Target effective hole mass 0.21 mₑ, tolerance 0.01 mₑ, among 10 crystals that contain selenium. Calculations one candidate at a time, PBE in VASP 6.6.1.

Band gap of each candidate, from earlier calculations:

```
candidate,structure,band gap (eV)
Mg3Zn3Hg2Se4S4,P1,1.10
Ge3SnSe2S2,Imm2,0.47
Cs2Y2Cd2TeSe5,Amm2,1.94
MgZnSe2,P6_3mc,1.54
Ba4Se3S,Pm-3m,2.06
ZnCd6Te6Se,Cm,0.54
Zn5CdSeS5,P3m1,1.20
Cd4SeS3,P-43m,0.87
BaMgSe2,R-3m,1.78
Pb6TeSe5,P3m1,0.91
```

The choice of candidate relies on earlier results for crystals that contain selenium, in which a larger band gap mostly came with a larger effective hole mass.

For Zn5CdSeS5, calculated first, the result is 0.42 mₑ.

Since the value is above the target, Ge3SnSe2S2 follows, with its smaller band gap of 0.47 eV. It gives 0.14 mₑ.

A linear estimate through the last two points gives a band gap of about 0.65 eV. Candidate ZnCd6Te6Se (0.54 eV) is nearest and gives 0.14 mₑ.

A larger band gap should raise the result. Candidate Cd4SeS3 (0.87 eV) gives 0.25 mₑ.

End of search, four runs in total. By the results and the rule used to choose candidates, the band gap sought lies between 0.54 eV and 0.87 eV. No untried candidate has a band gap in this window. Closest: Cd4SeS3, with 0.25 mₑ.